# Finding the pressure that gives ZrGeO4 (P-4m2) a target band gap

The question is which pressure gives ZrGeO4 (P-4m2) a band gap of 2.80 eV, within 0.01 eV. Runs at several settings with HSE06@PBE in GPAW answer it. The crystal structures had been relaxed with PBEsol before these calculations. For reference, the available settings are 0, 3, 6 and 12 GPa, and no others.

A first run is made at 0 GPa. The result is 2.50 eV. Since the first run already used the outermost setting and fell short, only one side of the range is left to try. With 3 GPa, the value comes out at 2.58 eV. A linear estimate based on the two most recent runs points to about 11.2 GPa. Running at the nearest setting, 12 GPa, gives 2.79 eV. With this, the target of 2.80 eV is reached within the tolerance, and no further runs are needed.

Each run mentioned above is listed here, from first to last.

```
pressure (GPa)  band gap (eV)
0                        2.50
3                        2.58
12                       2.79
```